At which biaxial strain in the (001) plane does the density of Al2O3 (C2/m) come to 3.450 g/cm³, within 0.010 g/cm³? We answer this with PBE calculations in VASP. Calculations are available only at -2, -1, 0, +1 and +2 %.

At +2 %, the first calculation yields 3.403 g/cm³. It is known that stretching a crystal usually lowers its density. As the result was too low, the search moved to +1 % and obtained 3.456 g/cm³. With this, the search for 3.450 g/cm³ is complete after two runs. Exactly 3.450 g/cm³ would follow at about +1.11 %, by interpolation between the runs.